**A search of crystals that contain oxygen for a given mean nearest-neighbour distance**

The question in this section is which of 13 crystals that contain oxygen has a mean nearest-neighbour distance of 1.852 Å, to within 0.020 Å. The mean nearest-neighbour distance was calculated one candidate at a time with rigid-ion Morse in LAMMPS.

For each candidate, the known mean atomic mass is shown in the table below.

```
candidate	mean atomic mass (u)
CaZrO3 (R-3)	35.9
Zr3Ti2O10 (I4/mmm)	35.3
CaMgTi2O6 (Imm2)	25.6
Li2ZnSi2O6 (P2)	21.0
GeSn3O8 (P-4m2)	46.4
MgZn3O4 (Pmn2_1)	35.6
Ti3GeO8 (R3m)	28.7
SrAl4O7 (C2/c)	25.6
Ba2SrSn3O9 (Cmmm)	57.5
ZrSiGe2O8 (Immm)	32.7
Zr2TiGeO8 (I-4)	35.9
GeSn3O8 (P2)	46.4
Sr6SnO8 (Fm-3m)	51.5
```

Previous results indicate that, for crystals that contain oxygen, those with a higher mean atomic mass tend to have a larger mean nearest-neighbour distance as well. I used this to select the candidates.

The first candidate is GeSn3O8 (P-4m2), and its mean nearest-neighbour distance comes out as 1.960 Å. As this is too high, a crystal with a lower mean atomic mass was needed, and CaZrO3, at 35.9 u, gives 2.134 Å. Contrary to the rule of thumb, CaZrO3 is further from the target, so other factors besides the mean atomic mass must play a part. The search continues. Since the result is too high, I moved to Li2ZnSi2O6, whose mean atomic mass is lower at 21.0 u, and this gives 1.694 Å. The value is below the target, so the next candidate has a higher mean atomic mass. This is Ti3GeO8 (28.7 u), which gives 1.754 Å. Since the result is too low, I moved to Zr3Ti2O10, whose mean atomic mass is higher at 35.3 u, and this gives 2.174 Å. The last two results give a linear estimate of about 30.2 u for the mean atomic mass. Among those left, ZrSiGe2O8 comes nearest at 32.7 u, and its result is 1.869 Å. This is close enough to 1.852 Å to meet the tolerance, so this crystal is the one that was wanted.